### Selecting from crystals of space group P4/mmm that contain platinum by volume per atom

The task is to find, among 8 crystals of space group P4/mmm that contain platinum, a crystal with a volume per atom of 14.2 Å³, within 0.1 Å³. The volume per atom is computed for one candidate after another, using AM05 in VASP. The table below gives the known mean atomic mass of every candidate.

```
candidate	mean atomic mass (u)
MnFe2NiPt2	102.6
MnFe2PdPt2	110.5
Co2Ni5Pt	75.8
VPt	123.0
TaPtSi2	108.0
CoPt	127.0
MnFe2CoPt2	102.6
FePt3	160.3
```

Among crystals of space group P4/mmm that contain platinum, a higher mean atomic mass mostly goes with a larger volume per atom. This is known from earlier results. It helps us choose the next candidate. A first calculation for VPt yields a volume per atom of 13.7 Å³. The result falls short of the target. The next candidate should have a higher mean atomic mass. We take CoPt, whose mean atomic mass is 127.0 u, and obtain 12.8 Å³. With CoPt, the search took a step backwards. The mean atomic mass is evidently not the only influence. We keep searching. We are below the target. We therefore move to a higher mean atomic mass. The candidate FePt3 has 160.3 u and gives 14.2 Å³. The value matches the target within the tolerance. This crystal is the one sought, found after three runs.